Which of the crystals of space group P6/mmm meets a set elastic constant C11

Which of 13 crystals of space group P6/mmm has an elastic constant C11 of 215.60 GPa, within 10.00 GPa? To answer this, SevenNet-l3i5 calculations in SevenNet were run for one candidate at a time. The mean nearest-neighbour distance of each candidate was known from earlier calculations and is listed below.

| candidate | mean nearest-neighbour distance (Å) |
|---|---|
| HfB2 | 2.05 |
| MgGa6Co6 | 2.50 |
| MgFeB4 | 1.93 |
| WO3 | 1.93 |
| Ni3CuSn2 | 2.59 |
| TiB2 | 1.96 |
| NbMoB4 | 2.00 |
| IrPb | 2.86 |
| MgCo6Si6 | 2.36 |
| ZrRu3B2 | 2.31 |
| LaCo3Si2 | 2.47 |
| YCo3NiB | 2.26 |
| MnB2 | 1.90 |

The choice of candidates followed a trend seen in earlier results for crystals of space group P6/mmm: where the mean nearest-neighbour distance was larger, the elastic constant C11 was mostly lower.

Candidate 1, MgCo6Si6, gave an elastic constant C11 of 270.58 GPa.

The result lay above the target. The next candidate, MgGa6Co6, had a larger mean nearest-neighbour distance (2.50 Å) and gave 214.57 GPa.

With this result inside the tolerance, the crystal was identified and no further candidates were examined. The search used two runs.